Which of 10 crystals that contain silicon has a density of 7.944 g/cm³, within 0.200 g/cm³? The density is calculated for one candidate at a time. The calculations use PBEsol in the unnamed code.

Each candidate comes with a known mean atomic mass. The values are listed here.

| candidate | structure | mean atomic mass (u) |
|---|---|---|
| NbWSi4 | C2/m | 65 |
| Fe4SiGe3 | R3 | 59 |
| ZrSi5Ge6 | C2 | 56 |
| NaAlSi | P4/nmm | 26 |
| HfSi7C8 | Pm | 29 |
| Si2Ge | Cm | 43 |
| Si7Ge | R3m | 34 |
| Ta3PdSi4 | Pm | 95 |
| SiGe3O8 | C2/m | 31 |
| TiTaSi2 | P-6m2 | 71 |

Among crystals that contain silicon, a higher mean atomic mass mostly goes with a higher density. Earlier results show this. We use it to pick the next candidate.

Start with NaAlSi. The calculation gives 2.106 g/cm³. That is too low. So the next crystal should have a higher mean atomic mass. The choice is TiTaSi2, with a mean atomic mass of 71 u. It gives 7.825 g/cm³. That is close enough to 7.944 g/cm³. So this crystal is the answer. It took two runs.